We look for a crystal with a volume per atom of 14.13 Å³, within 0.20 Å³, among 10 crystals that contain cobalt, calculating one candidate after another with PBE in VASP. The mean atomic mass of each candidate is already known, and is listed below.

| candidate | mean atomic mass (u) |
|---|---|
| Co9RhIr2 (P-62m) | 84.81 |
| CoNi2Ru (F-43m) | 69.35 |
| AlCo2Ni (P-6m2) | 50.89 |
| SrCo8P5 (Pmmn) | 51.00 |
| Fe3Co3Pt2 (P-4m2) | 91.81 |
| FeCo3B2 (Fmm2) | 42.38 |
| SrInCo5 (R-3m) | 71.02 |
| YCo2NiSn2 (P-62m) | 83.81 |
| CoNiSeS (P3m1) | 57.16 |
| Fe14CoNi (Cmmm) | 56.22 |

For crystals that contain cobalt, past results indicate that the mean atomic mass and the volume per atom tend to rise together. A higher mean atomic mass therefore points to a larger volume per atom, which informs the next choice.

1. First up is SrInCo5: its volume per atom comes out at 15.68 Å³.
2. To bring the value down, the next choice has a lower mean atomic mass: CoNiSeS, at 57.16 u, giving 14.05 Å³.

This is the crystal being sought, so the search ends here.